We wanted to find the strain along [0001] under uniaxial stress at which BP (wurtzite) had a volume per atom of 12.17 Å³, give or take 0.01 Å³. For that we ran GFN1-xTB in tblite 0.8.0. Only the settings 0, +1, +2 and +3 % are admissible for the calculations.

At 0 %, the starting point, the calculation gave 11.98 Å³. At this point the value was too low. We knew that stretching a crystal usually gives it more volume, so we moved to +2 %, which gave 12.18 Å³. That landed within the tolerance, which ended the search.